**Search over strain along [110] under uniaxial stress for a target transverse strain of BaSn2PbO6 (P4/mmm)**

This search looks for the strain along [110] under uniaxial stress that gives BaSn2PbO6 (P4/mmm) a transverse strain of 0.22 %, within 0.04 %. All runs use PBEsol in Quantum ESPRESSO. The choice is limited to -1.6, -0.8, +0.8 and +1.6 %. Runs at other settings are not possible.

The search starts at +1.6 %, which gives −0.40 %. A crystal that is stretched in one direction usually shrinks across it. The value so far is too low. So +0.8 % is tried next. It gives −0.20 %.

A straight line through the last two runs reaches the target at about −0.88 %. The nearest available setting is −0.8 %. It gives 0.21 %. This is within the tolerance. The search ends here.